To determine at which pressure the lattice parameter a of Zn6WO8 (Fm-3m) comes to 8.5534 Å (within 0.0080 Å), we performed a series of r2SCAN+rVV10 calculations with the unnamed plane-wave code. Runs can be carried out only at 0, 2, 4, 6 and 8 GPa, with no intermediate settings.

The search starts at 0 GPa with a result of 8.6291 Å. So far the value is too high. It is known that pressure usually shortens the lattice parameters, and the search therefore continues with 4 GPa, for which we obtain 8.5490 Å. Since this is within the tolerance, the search is complete after two runs.